For GeO2 (rutile), we look for the thickness of a film with (101) faces that brings the electron affinity to 4.8 eV, within 0.1 eV. Each setting is calculated with PBE, using GPAW. The crystal structures were relaxed beforehand with r2SCAN, a different method from the one used for these values. The available settings are 4.8, 7.3, 9.7 and 12.1 Å. Runs at other values are not possible.

The first run, at 12.1 Å, gives 5.4 eV. Next run: 9.7 Å, which gives 5.3 eV. It was chosen because the first run used a setting at one end of the range and gave too high a value, so all remaining candidates lie on one side. The last step went the right way but not far enough, so the next run is at 4.8 Å, further on. It gives 4.4 eV. The runs at 4.8 Å and 9.7 Å lie on either side of the target. We choose 7.3 Å between them and obtain 4.8 eV. The result falls within the tolerance. No further runs are needed.